Target: a minimum direct gap of 1.730 eV ± 0.100 eV, sought among 12 crystals that contain tellurium. Each candidate is a separate PBEsol calculation in VASP. Structures were taken as relaxed with PBE prior to the calculations reported here.

Each candidate's mean atomic mass, known in advance, is as follows.

| candidate | structure | mean atomic mass (u) |
|---|---|---|
| B2Te5 | I4/m | 94.23 |
| Cd6Te2SeS3 | P31m | 92.07 |
| MgZn2Te3 | P3m1 | 89.64 |
| Tl2BiSbTe4 | C2/m | 156.24 |
| Ga4Au4TeSe6S | Amm2 | 106.27 |
| Li6TeO6 | R-3 | 20.40 |
| ZnBe3TeSe2S | Cm | 51.25 |
| Nb2Pd3Te8 | Pbam | 117.37 |
| TeO2 | P2_12_12_1 | 53.20 |
| GeSnTeS | Cm | 87.75 |
| Li2CdSiTe4 | I-4 | 83.10 |
| GeSn2Te2Se | P3m1 | 107.37 |

The choice was guided by earlier results for crystals that contain tellurium: where the mean atomic mass is higher, the minimum direct gap is mostly smaller. A first calculation for MgZn2Te3 returns 1.178 eV. With the result too low, the next choice is Li2CdSiTe4, which has a lower mean atomic mass (83.10 u). The calculation gives 1.687 eV. The search ends with this crystal, whose result is within the tolerance.